We search for the pressure that brings the band gap of ScCuS2 (P3m1) to 0.83 eV ± 0.01 eV, using PBE in Quantum ESPRESSO. Only 0, 1.5, 3 and 6 GPa can be used as settings for the runs.

Starting from 0 GPa gives 0.88 eV. Too high a value from the first run, made at the outermost setting, leaves one side to search. Running 3 GPa next yields 0.83 eV. The tolerance is met, and the search concludes.